## Steering the volume per atom of GaAs (wurtzite) with the biaxial strain in the (0001) plane

At what biaxial strain in the (0001) plane does the volume per atom of GaAs (wurtzite) reach 21.81 Å³, within 0.10 Å³? Calculations with PBEsol+D3 in GPAW 26.7.0 answer the question. Runs were possible at a fixed set of values, namely -3, -1.5, 0, +1.5 and +3 %.

At +1.5 %, the first calculation yields 23.19 Å³. A known effect guides the next step: stretching a crystal usually gives it more volume. The value so far is too high. So the search moves to -1.5 %. That run gives 22.11 Å³.

A linear estimate from the last two runs puts the target near -2.3 %. We run at -3 %, the nearest setting. The result is 21.59 Å³. The search stops here with no setting that fits. Neighbouring settings -3 % and -1.5 % give results on either side of 21.81 Å³. Neither is within the tolerance. Setting -3 % comes closest, with 21.59 Å³. Linear interpolation puts the target at around -2.4 %.